**Search over strain along [110] under uniaxial stress for a set volume per atom of Hf2TiSiO8 (I-4m2)**

The question is which strain along [110] under uniaxial stress brings the volume per atom of Hf2TiSiO8 (I-4m2) to 11.70 Å³, within 0.01 Å³. Calculations with PET-OMat-S in UPET answer it. The set of possible settings is limited to -2.4, -1.2, 0, +1.2 and +2.4 %.

The first run, at +2.4 %, gives 11.73 Å³. The value so far is too high. It is known that stretching a crystal usually gives it more volume. This points to 0 %. The run there gave 11.66 Å³. The linear estimate from the last two runs is about +1.4 %. The closest setting on offer is +1.2 %. The result is 11.70 Å³. This meets the target of 11.70 Å³ within the tolerance. The search stops after three runs.